We search 13 crystals that contain nitrogen for a band gap of 2.11 eV, with a tolerance of 0.10 eV, calculating one candidate at a time with PBE+D3(BJ) in GPAW. Each crystal structure was first relaxed with PBEsol, and the calculations were then performed on the relaxed structures.

For every candidate, the mean atomic mass is already known and is given in the following table.

| candidate | mean atomic mass (u) |
|---|---|
| Ga4As2PN (Ama2) | 59 |
| InAlN2 (P3m1) | 42 |
| GaInAsN (R3m) | 68 |
| GaIn4Sb3N2 (Imm2) | 92 |
| MgSnN2 (R3m) | 43 |
| Ge3N4 (P31c) | 39 |
| Si3Ge3N8 (R3) | 30 |
| Ga2PN (P3m1) | 46 |
| MgSiN2 (R3m) | 20 |
| Ca2NCl (P-3m1) | 32 |
| AlGa2N3 (P3m1) | 35 |
| GaAlN2 (P2/m) | 31 |
| Al2In5N7 (C2) | 52 |

Earlier results for crystals that contain nitrogen show that those with a higher mean atomic mass mostly have a smaller band gap, and we use this to guide the choice. Our first candidate, GaInAsN, gives 0.00 eV. Too low. A lower mean atomic mass should help, so Ca2NCl is next, with a mean atomic mass of 32 u. It gives 2.17 eV. As this falls within the tolerance, the search ends with this crystal, after two runs in total.